Searching crystals that contain boron for a given band gap

Using PBEsol in GPAW, I calculate the band gap of 11 crystals that contain boron one by one until one comes to 1.40 eV, within 0.20 eV. Before these calculations, I relaxed the crystal structures with a different method, rev-vdW-DF2.

The following table gives the known mean atomic mass of every candidate.

| candidate | mean atomic mass (u) |
|---|---|
| B8PN7 (Fmm2) | 13.47 |
| Ga4B2P3N3 (P3m1) | 36.29 |
| AlB2P3 (Cmcm) | 23.59 |
| BN (NiAs type) | 12.41 |
| InBAsN (P3m1) | 53.64 |
| Al2B2PN3 (Pmm2) | 18.57 |
| NaAgB2C2 (P-3m1) | 29.42 |
| BN (P-6m2) | 12.41 |
| BN (R3m) | 12.41 |
| AlB3N4 (Pm) | 14.43 |
| BN (rock salt) | 12.41 |

In earlier results for crystals that contain boron, the mean atomic mass and the band gap mostly move in opposite directions: a higher mean atomic mass usually means a smaller band gap. I let this guide the search.

I begin the search with BN (R3m) and obtain 3.99 eV. The result is above the target. I therefore choose Ga4B2P3N3, with a higher mean atomic mass of 36.29 u, and get 0.00 eV. A straight line through the last two results puts the target at a mean atomic mass of about 27.91 u. Of the candidates left, NaAgB2C2 comes nearest (29.42 u), and it gives 0.00 eV. This is too low, so I take a crystal with a lower mean atomic mass next: Al2B2PN3, whose mean atomic mass is 18.57 u. It gives 1.51 eV. So this crystal is the one I wanted, and I stop here.